For NbSbO4 (Cmmm), the goal is a mean nearest-neighbour distance of 2.005 Å within 0.001 Å, and LDA calculations in the unnamed plane-wave code are used to find the pressure that achieves it. Only the settings 0, 4, 8 and 12 GPa were available for the calculations, and any answer must be drawn from them.

We begin at 0 GPa, which yields 2.014 Å. The value so far was too high. Because pressure usually brings the atoms closer together, the next run used 8 GPa, which gave 1.996 Å. From the last two runs, a linear estimate puts the target at roughly 4.0 GPa. At 4 GPa, the closest setting available, the result is 2.005 Å. That is close enough to the target of 2.005 Å, and the search is complete after three runs.